For Pb2O3 (Cmcm), the strain along [100] under uniaxial stress is sought at which a transverse strain of -0.450 % is obtained, with a tolerance of 0.050 %. All runs were carried out with PET-MAD-S 1.6 in UPET. Only the settings -2, -1, +1 and +2 % could be sampled in the runs.

At -2 %, a value of 0.479 % is obtained. It is known that a crystal that is stretched in one direction usually shrinks across it. With the value so far too high, +1 % was therefore calculated next, giving -0.237 %. A straight line through the last two results reaches the target at about +1.9 %. The nearest available setting, +2 %, gives -0.463 %. This is within the tolerance of the target, -0.450 %, and the search was ended after three runs.